Question: at what shear strain between [110] and [001] is the Fermi velocity of Ir (fcc) equal to 10.27 ×10⁵ m/s, within 0.01 ×10⁵ m/s? Method: HSE06 calculations with VASP. The structures used here come from an earlier relaxation with r2SCAN, a different method. Only the settings 0, +1.5, +3 and +4.5 % are available for runs.

The search begins at 0 %, which gives 10.36 ×10⁵ m/s. The first result, taken at an end of the range, was too high. That leaves settings on one side only, so we go on with +1.5 %, which yields 10.32 ×10⁵ m/s.

A straight line through the last two runs reaches the target at about +3.4 %. The nearest available setting is +3 %, which gives 10.28 ×10⁵ m/s. That is close enough to the target of 10.27 ×10⁵ m/s, and we are done after three runs.